## Looking through crystals of space group R-3m for a suitable volume per atom

There are 15 crystals of space group R-3m to choose from, and the one wanted has a volume per atom of 12.56 Å³, to within 0.50 Å³. Its volume per atom is found by calculations with PBE in VASP 6.6.1, done for one candidate after another. Each candidate's mean atomic mass is known in advance and appears in the table below.

\begin{tabular}{lr}
\hline
candidate & mean atomic mass (u) \\
\hline
Cr3Co2O5 & 35.4 \\
LuYSe2F2 & 76.6 \\
ZnCdTe2 & 108.2 \\
AuPd & 151.7 \\
HoMn12B6 & 46.8 \\
Zn2PBr & 60.4 \\
Y2Sc2Al3N7 & 31.9 \\
Ti2Mn6B5 & 36.9 \\
ZnSn3S4 & 68.7 \\
Pr2Cr17B3 & 54.5 \\
Hg2SeS & 128.1 \\
Al2CS & 24.5 \\
AuPt4 & 195.5 \\
Co2Cu3O5 & 38.8 \\
Mn4Cr8SiGe3 & 55.1 \\
\hline
\end{tabular}

Previous results for crystals of space group R-3m indicate that the volume per atom is mostly larger where the mean atomic mass is higher. This relation guided the search.

The search starts with ZnSn3S4, which gives 22.80 Å³.

This is too high, so the next candidate has a lower mean atomic mass: Al2CS, with 24.5 u. It gives 12.22 Å³.

This is within the tolerance of the target, so this crystal is the one that was looked for.